At which pressure does the density of GeBi2Te2S2 (Imm2) come to 6.74 g/cm³, within a tolerance of 0.05 g/cm³? To answer this, a series of PBE calculations was run in VASP. Calculations are available only at 0, 1.5, 3 and 6 GPa, so the answer can be given only in terms of these settings.

Starting at 6 GPa, the first run returns 7.12 g/cm³.

The present value is too high. Given that pressure raises the density, the appropriate step is towards 3 GPa, and the run at that setting returned 6.73 g/cm³.

This falls within the tolerance around the target of 6.74 g/cm³, so the search closes after two runs.